The search runs over 11 crystals that contain oxygen. The target mean nearest-neighbour distance is 2.16 Å, within 0.03 Å. One candidate at a time gets a SevenNet-0 calculation in SevenNet 0.13.0. Before any run, we have the mean atomic mass of each candidate. It is listed below.

```
candidate   structure  mean atomic mass (u)
SiSn2CO8         P3m1                  33.8
Sr2TiRuO6      P4/mmm                  42.0
RbLuO2           R-3m                  73.1
LiHf2SbO6       I-42m                  58.2
MgSiO3           Imm2                  20.1
BaSrZrTiO6       Pmmm                  46.0
MgCu3O4          P3m1                  34.9
Sc2GaBiO6          Cm                  46.5
Cs2LuTa2O8     P4/mmm                  71.6
LiSiBO4           I-4                  15.7
Sr2CdWO6         Imm2                  56.7
```

Here is a rule of thumb for crystals that contain oxygen. When the mean atomic mass is higher, the mean nearest-neighbour distance is mostly larger, too. Earlier results support this, and we use it to choose. Take RbLuO2 first. It gives 2.33 Å. Above target. We go to LiHf2SbO6, with its lower mean atomic mass of 58.2 u, and get 2.15 Å. This is close enough to 2.16 Å. So this crystal is the one we wanted.